Let's find, for Tl (bcc), the share of Tl replaced by Ag at which the mean nearest-neighbour distance is 2.89 Å, allowing 0.03 Å either way. The calculations are done with PBE+D3(BJ) in CP2K. Here the choice is fixed in advance: a run is possible at 0, 25, 50, 75 and 100 % and at no other setting.

The first run, at 0 %, gives 3.38 Å. Look at where we started: an end of the range, and the value was already too high. Only one direction is left, so we go to 25 %, which gives 3.25 Å.

If the change were linear, the target would be at about 94 %. Nearest to that is 100 %, and the run there gives 2.80 Å. A linear estimate from the last two runs points to about 85 %. Taking the nearest available setting, 75 %, we get 2.91 Å. That is within the tolerance, so we stop.